# Finding the biaxial strain in the (0001) plane at which Ga3InSe4 (P3m1) has the wanted mean nearest-neighbour distance

The question for Ga3InSe4 (P3m1) is at which biaxial strain in the (0001) plane its mean nearest-neighbour distance reaches 2.4806 Å, within 0.0005 Å. We answer it with PBEsol+D3 calculations in GPAW. Only the settings -1.5, -1, -0.5 and 0 % are available for runs.

Our first calculation was done at 0 %. It gives 2.4900 Å.

Our current value was too high. Physics helps here: stretching a crystal usually moves its atoms apart. That fixes the side of the next setting, -0.5 %, and the run there gave 2.4867 Å.

From a linear estimate through the last two points, the target lies near -1.42 %. We ran the closest available setting, -1.5 %, and obtained 2.4803 Å.

This result is inside the tolerance, so the search is complete.

For reference, all of these runs are collected in the following table in the order they were carried out.

```
strain (%)  mean nearest-neighbour distance (Å)
0                                        2.4900
-0.5                                     2.4867
-1.5                                     2.4803
```